We want the pressure at which NiSi2 (fluorite) has a Fermi velocity of 6.864 ×10⁵ m/s, give or take 0.007 ×10⁵ m/s. To find it we run RPBE calculations with GPAW 26.7.0. What we have to work with is a fixed set of settings, namely 0, 1.5, 3 and 4.5 GPa.

We start at 3 GPa, which gives 6.777 ×10⁵ m/s. The value falls short, and with only one point we don't know which way to go. A second run at 1.5 GPa gives 6.826 ×10⁵ m/s. From the last two runs, a straight line suggests about 0.3 GPa. So 0 GPa is next, being the nearest we have, and it comes out at 6.861 ×10⁵ m/s. So we have hit the target of 6.864 ×10⁵ m/s within the tolerance, and it took three runs in total.